Which of 8 films that contain platinum has a surface energy of 1.5 J/m², within 0.1 J/m², is determined by calculating the surface energy for one candidate at a time with EAM in LAMMPS.

Listed below is the mean nearest-neighbour distance of every candidate, as known from earlier calculations.

```
candidate        crystal structure    film  mean nearest-neighbour distance (Å)
AuPt(110)                   P4/mmm  10.1 Å                                 2.73
Pd2Pt7(0001)                 P-31m   6.8 Å                                 2.70
NiPt2(0001)              CdI2 type  12.9 Å                                 2.55
CoNiPt(110)                   I4mm   9.3 Å                                 2.49
PdPt2(110)                  I4/mmm   7.8 Å                                 2.69
TiAl2CoPt2(010)               Amm2   5.8 Å                                 2.65
PdPt(101)                   P4/mmm   4.6 Å                                 2.61
CoNiPdPt(110)                 P4mm   5.6 Å                                 2.56
```

For films that contain platinum, earlier results indicate that the surface energy is mostly lower where the mean nearest-neighbour distance is larger. Candidates are chosen accordingly.

A value of 1.7 J/m² is calculated for the first candidate, TiAl2CoPt2(010). With the result too high, Pd2Pt7(0001) is calculated next, as its mean nearest-neighbour distance of 2.70 Å is larger. The value obtained is 2.4 J/m². Contrary to the rule of thumb, the value for Pd2Pt7(0001) lies further from the target. The mean nearest-neighbour distance is therefore not the only factor, and the search goes on. A larger mean nearest-neighbour distance is sought because the last value is too high. The candidate AuPt(110) (2.73 Å) is taken and gives 1.5 J/m². This crystal is therefore the one sought, and the search ends after three runs.